**Finding a crystal with a given ionisation energy among films with (100) faces that contain chlorine**

Our task is to find, among 8 films with (100) faces that contain chlorine, a crystal with an ionisation energy of 5.53 eV, within 0.05 eV. Each candidate is calculated in turn with PBEsol, using Quantum ESPRESSO. Earlier calculations provide the band gap for each of the candidates, and we collect these values in the table that follows.

```
candidate	crystal structure	film	band gap (eV)
LaClO(100)	P4/nmm	10.2 Å	4.02
Al2Ga2P3Cl3(100)	–	10 Å, P at the surface	1.29
CsCrCl3(100)	C2/m	18.6 Å	0.17
Sr2CN2Cl2(100)	C2/m	14.3 Å	3.50
BaCaH2Cl2(100)	–	9 Å, Ca at the surface	3.77
Al2Ga2SbP2Cl3(100)	–	10 Å, Sb at the surface	1.31
Zn2NCl(100)	Pna2_1	9.1 Å	1.85
PbClF(100)	P4/nmm	6.1 Å	3.27
```

For films with (100) faces that contain chlorine, earlier results suggest that the band gap and the ionisation energy tend to rise together: a larger band gap mostly comes with a higher ionisation energy. This helps us choose among the candidates.

1. Our first choice is PbClF(100), for which we obtain 6.23 eV.
2. This is too high, so a crystal with a smaller band gap is chosen next: Zn2NCl(100), with a band gap of 1.85 eV. It gives 5.77 eV.
3. A straight line through the last two results puts the target at a band gap of about 1.11 eV. Of the crystals left, Al2Ga2P3Cl3(100) comes nearest, with 1.29 eV, and it gives 5.52 eV.

This crystal thus meets the target of 5.53 eV within the tolerance, and the search is complete after three runs.